**Ga2InP3 (I-4m2): finding the strain along [100] under uniaxial stress that gives a chosen mean nearest-neighbour distance**

At what strain along [100] under uniaxial stress does the mean nearest-neighbour distance of Ga2InP3 (I-4m2) reach 2.4121 Å, within 0.0010 Å? Calculations with MACE-MPA-0 in MACE answer this question. The settings open to calculation are -3.6, -2.4, -1.2 and 0 %.

Starting at 0 %, we obtain 2.4312 Å. The current value is too high. Since stretching a crystal usually moves its atoms apart, the setting should move accordingly. The next run uses -1.2 %. Its value is 2.4250 Å. The last two runs define a straight line. It meets the target at roughly -3.7 %, so the next run is at -3.6 %. The value is 2.4120 Å. This lies within the tolerance. The search ends here.